We look for a crystal with a net spin moment per atom of 1.24 μB, allowing 0.01 μB, among 8 crystals of space group Pmmm that contain palladium. One candidate at a time is calculated with revPBE in FLEUR. All structures were first relaxed with PBEsol. Only then were the listed properties calculated, with a different method. For each candidate, the density of states near the Fermi level is already known from previous calculations:

| candidate | DOS within 0.2 eV of the Fermi level (states/eV per atom) |
|---|---|
| MnCoPdPt | 1.092 |
| FeCoAuPd | 0.821 |
| FeCoPd2 | 0.933 |
| FeCoCuPd | 0.778 |
| MnFeCoPd | 1.544 |
| FeCoNiPd | 0.678 |
| FeCoPdIr | 1.085 |
| FeNiPdPt | 0.823 |

For crystals of space group Pmmm that contain palladium, previous results suggest a simple guide: where the density of states near the Fermi level is higher, the net spin moment per atom is mostly larger as well. The candidates are picked with this in mind.

The search starts with MnCoPdPt, which gives 1.42 μB. That is too high, so the next candidate has a lower density of states near the Fermi level: FeCoCuPd, with 0.778 states/eV per atom. It gives 1.24 μB. That is within the tolerance of the target, and this crystal is the one we wanted.